**Screening crystals of two elements by linear thermal expansion coefficient at 300 K**

Which of 15 crystals of two elements has a linear thermal expansion coefficient at 300 K of 13 ×10⁻⁶/K, within 1 ×10⁻⁶/K? Linear thermal expansion coefficient at 300 K is calculated one candidate at a time with PET-OMAD-S in UPET 0.3.1. Debye temperature for each candidate, from earlier calculations:

```
candidate	structure	elastic Debye temperature (K)
InN	zinc blende	366.3
BeO	P4_2/mnm	1082.5
SiPb2	fluorite	88.5
ZrW2	cubic Laves	289.9
Si7Ge	P3m1	508.4
Rh2O3	R-3c	539.8
SiS2	Cc	325.4
SiGe	Imm2	366.3
CuPt	P4/mmm	278.1
PtRu3	Cu3Au type	503.7
TaIr3	Cu3Au type	417.1
CaI2	Pnnm	129.4
LiMg	CsCl type	418.3
Ag3Pd	Cu3Au type	255.5
KBi2	cubic Laves	131.0
```

Among crystals of two elements, a higher Debye temperature has mostly gone with a smaller linear thermal expansion coefficient at 300 K in earlier results. The choice follows this.

Run 1 is InN, with linear thermal expansion coefficient at 300 K at 4 ×10⁻⁶/K. The result is too low, so KBi2 follows, its Debye temperature lower at 131.0 K. Result 25 ×10⁻⁶/K. By a straight line through the last two points, the target lies near 265.5 K in Debye temperature. Ag3Pd (255.5 K) is nearest and gives 17 ×10⁻⁶/K. The last two results, joined by a straight line, reach the target at a Debye temperature of approximately 317.8 K. The next candidate is therefore SiS2 (325.4 K), giving 14 ×10⁻⁶/K. This crystal meets the target of 13 ×10⁻⁶/K within tolerance. Search ends.